## Finding the strain along [1-100] under uniaxial stress at which Ti2CN (R-3m) has a desired density

To establish the strain along [1-100] under uniaxial stress at which the density of Ti2CN (R-3m) equaled 5.14 g/cm³ to within 0.01 g/cm³, a series of PET-OMat-S calculations was run in UPET. Only the settings -2.4, -1.2, 0, +1.2 and +2.4 % were available for the calculations.

A first calculation was performed at 0 % and yielded 5.10 g/cm³.

The value obtained so far was too low. Since stretching a crystal usually lowers its density, the search moved to −2.4 %, which gave 5.17 g/cm³.

A linear estimate based on the last two runs gave about −1.4 %, and the next calculation was made at the nearest setting, −1.2 %. It gave 5.14 g/cm³.

This met the target of 5.14 g/cm³ within the tolerance, completing the search after three runs.